Which of 8 crystals that contain tantalum has a Debye temperature of 588 K, within 10 K? The Debye temperature is calculated for one candidate at a time, with PBE in VASP. Earlier calculations provide the mean nearest-neighbour distance of every candidate. The values are shown below.

```
candidate           mean nearest-neighbour distance (Å)
K2TaSbO6 (Fm-3m)                                  2.173
Rb2TaNbO6 (Fm-3m)                                 2.203
TaSi (Cmmm)                                       2.597
TiTaAl5Co (P4/mmm)                                2.687
Mg7Ta (Fm-3m)                                     3.100
ZrTaGe2 (Pmmm)                                    2.714
Ba2TaBiO6 (C2/m)                                  2.193
TaNbP2 (Imm2)                                     2.542
```

For crystals that contain tantalum, earlier results indicate that the Debye temperature mostly falls as the mean nearest-neighbour distance rises. Candidates were therefore chosen on this basis.

The first candidate is Mg7Ta, and its Debye temperature comes out as 351 K.

Since the value is too low, a candidate with a smaller mean nearest-neighbour distance is chosen. TaNbP2 (2.542 Å) gives 473 K.

With the result too low, Rb2TaNbO6 is taken next, as its mean nearest-neighbour distance of 2.203 Å is smaller. It gives 588 K.

The target of 588 K is matched within the tolerance by this crystal, and the search was closed after three runs.